## Screening crystals of three elements by band gap

We calculate the band gap of 10 crystals of three elements one by one with r2SCAN in GPAW until one reaches 5.509 eV within 0.200 eV.

Earlier calculations provide the formation energy of each candidate, listed below.

```
candidate,structure,formation energy (eV/atom)
ZrSiO4,P-6m2,-3.1694
W3P2N,P-62c,-0.0872
TaNbO5,Pm,-2.9838
NbNO,C2/m,-1.9687
MnCo2Pb,Heusler,0.1747
Y2MgC2,P-6m2,0.0621
YSc2N3,P4/mmm,-2.0499
GeSn3O8,Pmmm,-1.8171
NbInO4,P2/c,-2.5322
Hf2Ti5N7,C2/m,-1.8893
```

Earlier results for crystals of three elements show that those with a higher formation energy mostly have a smaller band gap, and this guides the choice. The search begins with Y2MgC2. Its band gap is 0.000 eV. Too low. We therefore turn to ZrSiO4, whose formation energy is lower at −3.1694 eV/atom, and obtain 5.410 eV. With this result the crystal matches 5.509 eV, and the search stops after two runs.